**Adjusting the share of Ga replaced by Al to reach a target lattice parameter c in Ga5P4N (Imm2)**

A value of the share of Ga replaced by Al is looked for at which the lattice parameter c of Ga5P4N (Imm2) lies within 0.002 Å of 5.177 Å. The calculations are done in VASP 6.6.1 with PBEsol. It should be kept in mind that runs are possible at 0, 20, 60, 80 and 100 % and at no other settings.

The first run is made at 20 %, and a value of 5.201 Å is obtained. This value is too high. From a single run it cannot be told in which direction to go, so a second run is made at 60 %. It gives 5.195 Å. Moving in the same direction as before, the next run is made at 100 %. This is done because the last step went the right way but not far enough. It gives 5.178 Å. The result is close enough to the target, 5.177 Å, and no further runs are needed. In total, three runs were made.